To find a crystal among 12 crystals that contain niobium whose volume per atom is 13.21 Å³, within 0.80 Å³, we run PBEsol calculations in VASP for one candidate at a time.

The following table gives the known mean atomic mass for every candidate.

<table>
<tr><th>candidate</th><th>structure</th><th>mean atomic mass (u)</th></tr>
<tr><td>TaNb2N5</td><td>Cmc2_1</td><td>54.6</td></tr>
<tr><td>Li3Nb2Ir3B</td><td>R3m</td><td>88.2</td></tr>
<tr><td>K4NbBiCl12</td><td>R-3m</td><td>49.1</td></tr>
<tr><td>HfNb2N3</td><td>C2/m</td><td>67.7</td></tr>
<tr><td>NbSi7C8</td><td>Cm</td><td>24.1</td></tr>
<tr><td>Li4YNbN4</td><td>P2/m</td><td>26.6</td></tr>
<tr><td>TaNbI8</td><td>P422</td><td>128.9</td></tr>
<tr><td>TiNb4N5</td><td>C2/m</td><td>49.0</td></tr>
<tr><td>NbPb2O4</td><td>I4/mmm</td><td>81.6</td></tr>
<tr><td>HfTaNb2C4</td><td>R3m</td><td>74.2</td></tr>
<tr><td>Ta2Nb2WC5</td><td>R-3m</td><td>79.2</td></tr>
<tr><td>CaLi2Nb2O7</td><td>Cmcm</td><td>29.3</td></tr>
</table>

Since earlier results for crystals that contain niobium show that a higher mean atomic mass mostly goes with a larger volume per atom, this trend serves as a guide in the search. The first candidate is TaNbI8, and its volume per atom comes out as 43.94 Å³. The result is too high. Following the rule of thumb, we pick TiNb4N5, which has a lower mean atomic mass of 49.0 u, and obtain 10.26 Å³. The last two results, taken along a straight line, point to a mean atomic mass of about 56.0 u. Among those left, TaNb2N5 with 54.6 u is nearest, and it gives 12.66 Å³. The result agrees with 13.21 Å³ within the tolerance, so this is the crystal that was sought.